# Screening indium-doped crystals that contain selenium for a given maximum gap near the Fermi level

The aim is to find, among 8 indium-doped crystals that contain selenium, one with a maximum gap near the Fermi level of 0.197 eV, within 0.020 eV. Candidates are calculated one after the other with PBE in VASP. Each candidate has a distance to the site's neighbours from earlier calculations. These are listed below.

| candidate | crystal structure | defect | mean distance to neighbours (Å) |
|---|---|---|---|
| PtSnSe4 | Imma | In-doped, cell of 24 atoms | 2.79 |
| Zn2TeSe | R3m | In-doped, cell of 28 atoms | 2.78 |
| ZnCdSeS | P3m1 | In-doped, cell of 32 atoms | 2.62 |
| ZnCd3Se2S2 | Pm | In-doped, cell of 32 atoms | 2.67 |
| CdPb2SeS2 | P3m1 | In-doped, cell of 24 atoms | 2.88 |
| ZnGa2Se4 | I-4 | In-doped, +3% biaxial strain in the (001) plane, cell of 35 atoms | 2.73 |
| Ge2SnTeSe2 | P3m1 | In-doped, cell of 24 atoms | 2.94 |
| MgZnSe2 | R-3m | In-doped, cell of 28 atoms | 2.80 |

The search is guided by earlier results for indium-doped crystals that contain selenium, in which a larger distance to the site's neighbours mostly came with a smaller maximum gap near the Fermi level.

For In-doped ZnCdSeS, the first candidate, the maximum gap near the Fermi level is 0.722 eV. The value is too high. The candidate In-doped MgZnSe2 has a larger distance to the site's neighbours, 2.80 Å, and its result is 0.202 eV. The search ends with this crystal.